Which of 11 crystals of four elements has an effective electron mass of 0.84 mₑ, within 0.10 mₑ? Candidates are calculated one by one with HSE06+D3 in VASP. For each candidate, minimum direct gap is already known from earlier calculations:

```
candidate,minimum direct gap (eV)
FeSn2C6N6 (P-3),4.98
H15C14SO (P-1),1.66
H5C5N3O (P-1),3.93
H4C9N2O (C2/m),2.89
HC4NCl (P-1),2.39
TiP2O6F2 (P-3m1),4.13
H4SeCN2 (Pmc2_1),4.03
H2C5S2N2 (P2_1/c),2.51
H4CN2O (P-42_1m),6.69
H4CSN2 (P-42_1m),5.19
TiN2O6F2 (P-3m1),3.01
```

The choice follows a trend seen before in crystals of four elements. A larger minimum direct gap there mostly means a smaller effective electron mass. Starting with H4SeCN2, the effective electron mass comes out as 1.77 mₑ. This is too high, so a crystal with a larger minimum direct gap comes next: FeSn2C6N6, whose minimum direct gap is 4.98 eV. It gives 1.71 mₑ. The result is above target, so H4CSN2, with a larger minimum direct gap of 5.19 eV, is next. It gives 1.65 mₑ. Result too high. Next candidate H4CN2O, minimum direct gap 6.69 eV, larger than before. Result 0.78 mₑ. The result is close enough to 0.84 mₑ, so this crystal is the one. Search finished.